### Search for a target Fermi velocity among crystals of space group Pmm2 that contain gold

This section searches 9 crystals of space group Pmm2 that contain gold for one whose Fermi velocity is 10.637 ×10⁵ m/s, within 0.200 ×10⁵ m/s. Each candidate is calculated separately with PBEsol in the unnamed code. The candidates and their volumes per atom, taken from earlier calculations, are as follows.

\begin{tabular}{lr}
\hline
candidate & volume per atom (Å³) \\
\hline
Cd2AgAu & 18.2 \\
AuPd3 & 15.2 \\
CuAu3 & 15.8 \\
InAu3 & 18.1 \\
Ag3Au & 16.7 \\
Cu3Au & 12.9 \\
Au3Pd & 16.4 \\
AgAu3 & 16.9 \\
In3Au & 22.5 \\
\hline
\end{tabular}

Among crystals of space group Pmm2 that contain gold, earlier calculations indicate that those with a larger volume per atom generally also have a higher Fermi velocity, and the selection was made on this basis.

The first candidate is Cd2AgAu, with a calculated Fermi velocity of 13.310 ×10⁵ m/s. This result is too high, so a crystal with a smaller volume per atom is taken next: CuAu3, with 15.8 Å³. It gives 10.583 ×10⁵ m/s. This crystal is therefore the one sought.